The goal is a maximum zone-centre phonon frequency without LO shift of 498.4 cm⁻¹, within 10.0 cm⁻¹. We test 9 crystals that contain germanium one by one, using optB88-vdW in CP2K.

Below, each candidate appears with its known mean atomic mass.

| candidate | structure | mean atomic mass (u) |
|---|---|---|
| SiGe | zinc blende | 50.36 |
| HfSiGe | Fdd2 | 93.07 |
| GeTeSe | P3m1 | 93.07 |
| CdGeP2 | I-42d | 61.75 |
| ZnGeN2 | R3m | 41.51 |
| Ge3PbSe2S2 | Imm2 | 80.89 |
| GeS | Pnma | 52.34 |
| CsGeI2Br | Pmmm | 107.85 |
| PtGe3Se2S2 | Imm2 | 79.38 |

The choice follows a trend from earlier results for crystals that contain germanium: where the mean atomic mass is higher, the maximum zone-centre phonon frequency without LO shift is mostly lower.

We start with GeS. It gives 311.4 cm⁻¹. Since this is too low, a crystal with a lower mean atomic mass is taken next: ZnGeN2, with a mean atomic mass of 41.51 u, which gives 719.4 cm⁻¹. By a straight line through the last two points, the target lies near a mean atomic mass of 47.38 u. We take SiGe, with 50.36 u, and obtain 396.0 cm⁻¹. The search found no matching crystal. Judging by the results and the guiding rule, the wanted mean atomic mass lies between 41.51 u and 50.36 u. The untried candidates all fall outside these limits. Of the computed crystals, SiGe came nearest, at 396.0 cm⁻¹.